Calculations with PBE, performed in VASP, are used to determine the biaxial strain in the (001) plane at which SnO2 (P4_2/mnm) attains a strain normal to the plane of -1.3 %, within 0.1 %. The setting can take only the values -2, -1, +1 and +2 %, and no others are available for calculation.

The first run, at +1 %, gives -0.7 %.

At this stage the result was too high. It is known that a crystal that is stretched in a plane usually gets thinner across it. Accordingly, the search moved to +2 %, where the calculated value was -1.3 %. This satisfies the tolerance. In total the search comprised two runs.